Tuning the basal-plane Drude plasma energy of LaC2 (I4/mmm) through the biaxial strain in the (001) plane

To find the biaxial strain in the (001) plane for which the basal-plane Drude plasma energy of LaC2 (I4/mmm) equals 5.172 eV within 0.020 eV, we run a series of r2SCAN calculations in the unnamed code. The crystal structures had been relaxed beforehand with PBEsol. We can run calculations at -1, 0, +1 and +2 %, and at no other settings.

A first calculation at +1 % yields 5.261 eV. The value is above the target. One run alone cannot tell us the direction, so we try 0 % next and obtain 5.383 eV.

From a linear estimate based on the last two runs, the target lies at about +1.7 %. Running at +2 %, the nearest available setting, yields 5.165 eV. With the result inside the tolerance around the target of 5.172 eV, the search is complete.